We search 10 crystals of space group Cm for one with a minimum direct gap of 1.813 eV, within 0.050 eV, and calculate the minimum direct gap with LDA in SIESTA for one candidate at a time. All structures have already been relaxed with r2SCAN, and we use them as they are.

For every candidate, the mean atomic mass is known in advance. The table lists it.

| candidate | mean atomic mass (u) |
|---|---|
| Y2GaIn3N6 | 56.34 |
| BaSrAs2O6 | 47.08 |
| BaSrBi2O6 | 73.89 |
| B6P5N | 19.48 |
| BaSrSb2O6 | 56.45 |
| Mg2GeSnO4 | 37.99 |
| Al2InBN4 | 29.45 |
| MgSiGeSnN4 | 37.47 |
| HfTi3O8 | 37.51 |
| BaSrP2O6 | 38.29 |

Earlier results for crystals of space group Cm show that those with a higher mean atomic mass mostly have a smaller minimum direct gap, and this guides the choice.

The first candidate is BaSrBi2O6, and its minimum direct gap comes out at 0.963 eV. We are below the target and move to a lower mean atomic mass: BaSrAs2O6, at 47.08 u, yields 1.788 eV. This crystal is the one the search looks for, so it ends here.